Using the share of Co replaced by Cu to reach a given lattice parameter b for Co2NiRh (Pmm2)

For Co2NiRh (Pmm2), which share of Co replaced by Cu gives a lattice parameter b of 4.231 Å, to within 0.004 Å? Calculations with PBE, run in the unnamed plane-wave code, will tell us. Calculations can only be run at the following settings: 0, 25, 50, 75 and 100 %.

We start at 25 %, which gives 4.165 Å. The value is too low. A second run, at 50 %, is needed to see which direction helps, and it gives 4.202 Å. A straight line through the last two runs reaches the target at about 70 %. The nearest available setting is 75 %, which gives 4.222 Å. We are getting closer but have not yet reached the target. A run further on, at 100 %, gives 4.232 Å. That is within the tolerance, so the search finishes after four runs.